**Search among crystals that contain oxygen for a target elastic constant C13**

Among 10 crystals that contain oxygen, an elastic constant C13 of 96 GPa, within 3 GPa, is sought. Each candidate is calculated in turn with N12 in VASP. The table gives the volume per atom of every candidate from earlier calculations.

```
candidate,structure,volume per atom (Å³)
Sb2SeO2,I4/mmm,16.36
BaTiO3,R3m,12.76
MgTiO3,R3c,9.98
Rb2KNb3O9,P3m1,13.24
K2O,rutile,25.58
Rb2KTaNb2O9,P3m1,13.11
LuAuO2,P6_3/mmc,15.53
MgSiO3,R3c,8.18
BaSrTi2O6,R3m,12.26
Mg2ZnCdO4,R-3m,10.15
```

The choice is guided by earlier results for crystals that contain oxygen: a larger volume per atom usually comes with a lower elastic constant C13.

For MgSiO3, the first candidate, the elastic constant C13 is 116 GPa. The value lies above the target, so Mg2ZnCdO4 is chosen for its larger volume per atom, 10.15 Å³. It yields 97 GPa. The result is within the tolerance. This crystal is the one sought, found after two runs.